For KLaNbRuO6 (F-43m), the volume per atom should reach 12.160 Å³, within 0.010 Å³. The task is to find the strain along [111] under uniaxial stress at which this happens. Each run is a PBEsol calculation in VASP. Runs are possible only at the following settings: -3, -1.5, 0, +1.5 and +3 %.

The first run, at 0 %, gives 12.258 Å³.

So far the result is too high. Since stretching a crystal usually gives it more volume, the next setting should be −1.5 %. The run with −1.5 % gives 12.211 Å³.

I drew a straight line through the last two results. It meets the target at about −3.1 %. The nearest setting is −3 %, which gives 12.162 Å³.

This result is within the tolerance of the target. The search ends here.